Here the question is which of 15 crystals that contain tungsten reaches a density of states near the Fermi level of 0.44 states/eV per atom, within 0.02 states/eV per atom. The candidates are calculated with PBEsol in GPAW, one at a time. The table below gives the known mean atomic mass of each candidate.

| candidate | mean atomic mass (u) |
|---|---|
| Mg2WB6 (P6/mmm) | 33.0 |
| Li2WSnTe6 (R3) | 108.2 |
| W2MoSi3Ge3 (Cm) | 85.1 |
| CoPtW2 (Pmm2) | 155.4 |
| MnFeW4B4 (P4/m) | 88.9 |
| ZrHfCr2W2 (Imm2) | 123.6 |
| NbWMo2 (Cmmm) | 117.2 |
| RuWCN (P3m1) | 77.7 |
| CoW2B2 (Immm) | 89.6 |
| WS (WC type) | 108.0 |
| Ti3W (P2/m) | 81.9 |
| TiTa2W2C5 (C2/m) | 83.8 |
| Ti2WGe6 (C222) | 79.5 |
| TiWO4 (I-4m2) | 49.3 |
| HfTaWC (P-6m2) | 138.8 |

Earlier results for crystals that contain tungsten show that those with a higher mean atomic mass mostly have a higher density of states near the Fermi level, and this guides the choice of candidates.

For the first candidate, W2MoSi3Ge3, the density of states near the Fermi level is 0.15 states/eV per atom.

As the value falls short of the target, a crystal with a higher mean atomic mass is chosen next. This is NbWMo2, at 117.2 u, and the result is 0.45 states/eV per atom.

That is close enough to 0.44 states/eV per atom, and the search ends with this crystal.